## Finding the right band gap among crystals of space group R3m

The goal was to find, among 10 crystals of space group R3m, a crystal with a band gap of 3.2 eV, give or take 0.1 eV. Candidates were calculated one by one with WC in FLEUR. The atomic positions and cells came from an earlier relaxation with PBE. The known mean atomic mass of the candidates is shown in the following table.

\begin{tabular}{lr}
\hline
candidate & mean atomic mass (u) \\
\hline
LiNbO3 & 29.6 \\
Hf3TiW8 & 171.2 \\
In2AsP & 83.9 \\
NaLiICl & 48.1 \\
Ga2AsP & 61.3 \\
Al2AsP & 40.0 \\
ScBN2 & 20.9 \\
Mn2NiAuBi2 & 130.6 \\
Zr2Co2SbAs & 82.8 \\
Hf2Ti2NbC5 & 60.6 \\
\hline
\end{tabular}

This rule held for crystals of space group R3m in earlier results: those with a higher mean atomic mass mostly had a smaller band gap. It shaped the order of the search.

The calculation for Hf3TiW8, the first candidate, gave 0.0 eV. The result fell short, so a crystal with a lower mean atomic mass came next. NaLiICl, at 48.1 u, gave 3.2 eV. With that result, the search had found its crystal after two runs.